The study searches 12 crystals that contain boron for one with an effective electron mass of 0.796 mₑ, within 0.030 mₑ. We compute the effective electron mass for one candidate after another, using PBE in Quantum ESPRESSO.

From earlier calculations, the minimum direct gap of each candidate is known:

| candidate | structure | minimum direct gap (eV) |
|---|---|---|
| Ca4B3SbO10 | Cm | 3.7 |
| Sc4InB2N7 | Cm | 0.9 |
| ScBBi2O6 | R3 | 3.5 |
| AgBO2 | I-42d | 1.6 |
| AlB2PN2 | P3m1 | 1.2 |
| B2PN | P3m1 | 1.0 |
| Ba3Mg2HgB3O9F3 | R3 | 2.8 |
| KNa7B4O10 | P1 | 3.7 |
| Ba3Mg2CdB3O9F3 | R3 | 3.7 |
| InBN2 | Cm | 0.8 |
| Al5B2As5P2 | R3m | 0.4 |
| B3BiSbAs | P3m1 | 0.4 |

The choice follows a trend in earlier results for crystals that contain boron: a larger minimum direct gap usually comes with a larger effective electron mass.

We begin with B3BiSbAs, which gives 0.166 mₑ.

Since the value lies below the target, we choose a larger minimum direct gap and calculate ScBBi2O6 (3.5 eV), which gives 1.139 mₑ.

Since the value lies above the target, we choose a smaller minimum direct gap and calculate AgBO2 (1.6 eV), which gives 0.469 mₑ.

A linear estimate from the last two results suggests a minimum direct gap of about 2.5 eV. Among those left, Ba3Mg2HgB3O9F3 is nearest, at 2.8 eV. Its result is 0.787 mₑ.

It is the crystal the search is after, so no further candidate is checked.